### Crystals of space group P6_3mc that contain germanium: screening by shear modulus

Which of 8 crystals of space group P6_3mc that contain germanium has a shear modulus of 19.97 GPa, within 2.00 GPa? The shear modulus is calculated with PBEsol in VASP 6.6.1, one candidate at a time. Earlier calculations provide the mean nearest-neighbour distance for all candidates, as shown here.

| candidate | mean nearest-neighbour distance (Å) |
|---|---|
| TaNiGe | 2.459 |
| Si2GeC3 | 1.898 |
| NbNiGe | 2.459 |
| LiTlGe | 2.775 |
| HfNiGe | 2.474 |
| ZrNiGe | 2.487 |
| CaGe2 | 2.679 |
| SiGe | 2.394 |

Among crystals of space group P6_3mc that contain germanium, a larger mean nearest-neighbour distance has mostly gone with a lower shear modulus in earlier results. The choice of the next candidate relies on this, within crystals of space group P6_3mc that contain germanium only.

1. A first calculation for NbNiGe yields 90.25 GPa.
2. The result exceeds the target. Next is LiTlGe, whose mean nearest-neighbour distance is larger at 2.775 Å, and it gives 18.96 GPa.

The value lies within the tolerance, so this crystal is the answer to the search.